**Identification of a crystal with a given bulk modulus among crystals of the CsCl type**

The search concerned 11 crystals of the CsCl type. A bulk modulus of 186.9 GPa, with a tolerance of 7.0 GPa, was to be found, and the candidates were calculated one at a time at the rev-vdW-DF2 level with VASP.

The table below gives the mean nearest-neighbour distance of each candidate, as obtained in earlier calculations.

```
candidate,mean nearest-neighbour distance (Å)
RuSi,2.5366
AlRu,2.5902
TlI,3.6380
AlIr,2.6033
PbSe,3.2501
AlPt,2.6658
YZn,3.0724
AlNi,2.4918
AlCo,2.4557
YIn,3.2325
CoGe,2.5293
```

Among crystals of the CsCl type, a larger mean nearest-neighbour distance has mostly been found together with a lower bulk modulus in earlier results. The choice of the next candidate is guided by this.

The search was started with TlI. Its bulk modulus was found to be 21.0 GPa. Since the last result was too low, a candidate with a smaller mean nearest-neighbour distance was taken. For AlPt (2.6658 Å), 191.7 GPa was obtained. The target of 186.9 GPa is thus met within the tolerance, and the search is concluded after two runs.